I search for the thickness of a hydrogen-capped film with (110) faces that gives SiGe (zinc blende) a band gap of 2.163 eV (tolerance 0.040 eV), calculating with HSE06@PBE in GPAW 26.7.0. Before these calculations I had relaxed all crystal structures with PBEsol. The settings available to me are 5.9, 9.8, 13.8 and 17.7 Å, and no others.

The first setting I try is 17.7 Å. Result: 1.412 eV. The first run already sat at an end of the available settings and gave a value that is too low. Only one direction is left to try. I took 9.8 Å, which gives 1.679 eV. The step went the right way but fell short. At 5.9 Å, further on, I get 2.167 eV. Close enough to 2.163 eV. I stop the search after three runs.

For reference, here are all the runs, in the order I ran them.

| thickness (Å) | band gap (eV) |
|---|---|
| 17.7 | 1.412 |
| 9.8 | 1.679 |
| 5.9 | 2.167 |